Finding the pressure that gives LiBi (P4/mmm) a target mean nearest-neighbour distance

For LiBi (P4/mmm), find the pressure that gives a mean nearest-neighbour distance of 3.15 Å, within 0.01 Å. Method r2SCAN, program VASP 6.6.1. Settings other than 0, 1, 2 and 4 GPa cannot be run.

First run at 0 GPa: 3.19 Å. The value is too high. Since pressure usually brings the atoms closer together, the next setting is 1 GPa, which gives 3.15 Å. That meets the target of 3.15 Å within tolerance after two runs. Search complete.